Finding the biaxial strain in the (0001) plane that gives VOF (R-3) a chosen density

For VOF (R-3), a density of 4.69 g/cm³ is targeted, with a tolerance of 0.01 g/cm³. The biaxial strain in the (0001) plane is varied, and each setting is calculated with LDA in VASP. The search is restricted to -1.6, -0.8, 0, +0.8 and +1.6 %, since runs are possible at these settings alone.

A first calculation is made at 0 %. It yields 4.65 g/cm³. The value obtained so far was too low. It is known that stretching a crystal usually lowers its density. The next run therefore used -0.8 %, on the side this points to. It gave 4.72 g/cm³. The target of 4.69 g/cm³ is not reached within the tolerance by any available setting. It lies between the results for -0.8 % and 0 %, which are neighbours in the range. The result for -0.8 % is nearer, at 4.72 g/cm³. A linear estimate puts the target at about -0.46 %.